# Matching a required effective hole mass among sheets that contain selenium

Among 13 sheets that contain selenium, which one reaches an effective hole mass of 0.66 mₑ within 0.10 mₑ? GLLB-SC calculations in GPAW test one candidate at a time. Structural relaxation preceded these calculations and used r2SCAN+D3(BJ). The table gives the band gap of the candidates, known from earlier calculations.

```json
[
  {"candidate": "Ga2TeSe", "form": "3 layers", "band gap (eV)": 1.278},
  {"candidate": "TiPt2Se4S2", "form": "2 layers", "band gap (eV)": 0.701},
  {"candidate": "AlSe", "form": "3 layers", "band gap (eV)": 2.634},
  {"candidate": "MoSe2", "form": "single layer", "band gap (eV)": 2.023},
  {"candidate": "W2MoSeS5", "form": "single layer", "band gap (eV)": 2.329},
  {"candidate": "Sn3Se2S4", "form": "2 layers", "band gap (eV)": 1.802},
  {"candidate": "SnSeS", "form": "3 layers", "band gap (eV)": 1.395},
  {"candidate": "W2Se3S", "form": "single layer", "band gap (eV)": 2.192},
  {"candidate": "ZrSeS", "form": "single layer", "band gap (eV)": 1.742},
  {"candidate": "Ga4Se3S", "form": "single layer", "band gap (eV)": 3.408},
  {"candidate": "GaSe", "form": "4 layers", "band gap (eV)": 2.119},
  {"candidate": "Sb4Se3S3", "form": "single layer", "band gap (eV)": 2.039},
  {"candidate": "MoTeSe", "form": "single layer", "band gap (eV)": 1.774}
]
```

The search is guided by a trend seen in earlier results for sheets that contain selenium: where the band gap is larger, the effective hole mass is mostly larger as well.

1. For the first candidate, GaSe, the effective hole mass comes out as 3.16 mₑ.
2. Since the value lies above the target, TiPt2Se4S2 is chosen next for its smaller band gap of 0.701 eV. It yields 0.46 mₑ.
3. To raise the result, a crystal with a larger band gap is taken: Ga2TeSe (1.278 eV). Its result is 0.22 mₑ.
4. For Ga2TeSe, the result moved the wrong way. The band gap is therefore not the only guide. To raise the result, a crystal with a larger band gap is taken: ZrSeS (1.742 eV). Its result is 0.27 mₑ.
5. The result is too low. A crystal with a larger band gap follows, MoSe2 at 2.023 eV, and gives 0.60 mₑ.

The result lies within the tolerance, so this crystal is the one sought. The search took five runs.